Which of 14 crystals that contain lanthanum has a bulk modulus of 126 GPa, within 5 GPa? To find out, we calculate the bulk modulus with SevenNet-l3i5 in SevenNet, one candidate at a time.

The table below lists the mean nearest-neighbour distance for each candidate, taken from earlier calculations.

| candidate | structure | mean nearest-neighbour distance (Å) |
|---|---|---|
| La2SeSO | Pmn2_1 | 2.61 |
| La4Te3N2 | Pnnm | 2.69 |
| LaAl2BiO6 | Fm-3m | 2.06 |
| La2MnCoGe2 | P-4m2 | 2.67 |
| La2CdCu2 | Cmmm | 2.85 |
| LaYAl2O6 | P2_1/c | 1.87 |
| LaYSi2O7 | C2/c | 1.77 |
| LaYHf2O7 | Imma | 2.14 |
| LaTaS2O2 | R-3m | 2.44 |
| La2MgGeO6 | P4/mmm | 2.06 |
| LaDyNi2C4 | Amm2 | 1.85 |
| RbLaRu2O6 | P4/mmm | 2.15 |
| LaLuTa2O8 | P2 | 2.00 |
| LaYCu2Sb4 | P4mm | 2.92 |

To choose among the candidates, we relied on a trend seen in earlier results for crystals that contain lanthanum: a larger mean nearest-neighbour distance mostly goes with a lower bulk modulus.

We begin the search with La2CdCu2 and obtain a bulk modulus of 52 GPa. The result is below the target. Following the rule of thumb, we turn to a smaller mean nearest-neighbour distance and try LaYHf2O7 (2.14 Å), which gives 167 GPa. A straight line through the last two results puts the target at a mean nearest-neighbour distance of about 2.39 Å. Of the candidates left, LaTaS2O2 comes nearest, with 2.44 Å, and it gives 129 GPa. That matches the target of 126 GPa, and so this crystal is the one sought. The search took three runs in total.